Among 13 crystals that contain antimony, a crystal with a band gap of 0.760 eV, within 0.030 eV, is sought. Candidates are calculated one after the other with r2SCAN in GPAW 26.7.0. Relaxation of the crystal structures was carried out earlier with PBE. The following table gives the mean atomic mass, already known, for each candidate.

| candidate | structure | mean atomic mass (u) |
|---|---|---|
| Na4Au2SbAs | Amm2 | 85 |
| AlGaSbAs | Pmm2 | 73 |
| LiSbO2 | R-3m | 40 |
| K3Sb | P6_3/mmc | 60 |
| Ga2SbAs | R3m | 84 |
| Fe2Sb | P4/nmm | 78 |
| Na4Ag2SbAs | Amm2 | 63 |
| Al2GaSb2As | P3m1 | 74 |
| In4SbAsP2 | P-42m | 90 |
| Hf3Sb | P6_3/mmc | 164 |
| AlFeSbN | P3m1 | 55 |
| Ga3SbAs2 | P3m1 | 80 |
| K2Mg2SbP | P3m1 | 47 |

Earlier results for crystals that contain antimony show that those with a higher mean atomic mass mostly have a smaller band gap. This trend is used to guide the choice of candidates.

1. A first calculation was made for In4SbAsP2, giving 0.000 eV.
2. The value is too low. The search moves to a lower mean atomic mass. For LiSbO2, with 40 u, the result is 0.789 eV.

Since this crystal meets the target, it is taken as the result of the search, which required two runs.